Search of crystals of space group I-4 for a wanted maximum zone-centre phonon frequency without LO shift

A crystal with a maximum zone-centre phonon frequency without LO shift of 787.6 cm⁻¹, within 30.0 cm⁻¹, was sought among 10 crystals of space group I-4. The maximum zone-centre phonon frequency without LO shift was calculated for one candidate after another with SevenNet-0 in SevenNet 0.13.0. Known values of the mean atomic mass for all candidates are listed below.

```json
[
  {"candidate": "La2NbVO8", "mean atomic mass (u)": 46},
  {"candidate": "K2BaGeO4", "mean atomic mass (u)": 44},
  {"candidate": "WPb2TeO8", "mean atomic mass (u)": 71},
  {"candidate": "BeMoO4", "mean atomic mass (u)": 28},
  {"candidate": "Zr2TiSiO8", "mean atomic mass (u)": 32},
  {"candidate": "ZrHfNb2O8", "mean atomic mass (u)": 49},
  {"candidate": "Li2ZnSnS4", "mean atomic mass (u)": 41},
  {"candidate": "Mg4SiGeO8", "mean atomic mass (u)": 23},
  {"candidate": "TiSiO4", "mean atomic mass (u)": 23},
  {"candidate": "In5As4P", "mean atomic mass (u)": 90}
]
```

Earlier results for crystals of space group I-4 show that those with a higher mean atomic mass mostly have a lower maximum zone-centre phonon frequency without LO shift, and this was used to guide the choice of candidates.

A value of 875.4 cm⁻¹ was obtained for Mg4SiGeO8, the first candidate. The result exceeded the target, and BeMoO4, whose mean atomic mass was 28 u, was chosen for its higher mean atomic mass. It gave 979.5 cm⁻¹. The rule of thumb did not hold for BeMoO4: its result lies further from the target. So more than the mean atomic mass counts, and further candidates were calculated. To bring the result down, K2BaGeO4 was taken next, as its mean atomic mass of 44 u is higher. It gave 680.6 cm⁻¹. A straight line through the last two results puts the target at a mean atomic mass of about 38 u. Of the candidates left, Li2ZnSnS4 comes nearest (41 u), and it gave 320.2 cm⁻¹. For Li2ZnSnS4, the result went the wrong way, which shows that the mean atomic mass does not decide everything. The search was continued from there. To bring the result up, Zr2TiSiO8 was taken next, as its mean atomic mass of 32 u is lower. It gave 807.0 cm⁻¹. This agrees with the target of 787.6 cm⁻¹ within the tolerance, and the search was concluded with this crystal. In total, five runs were made.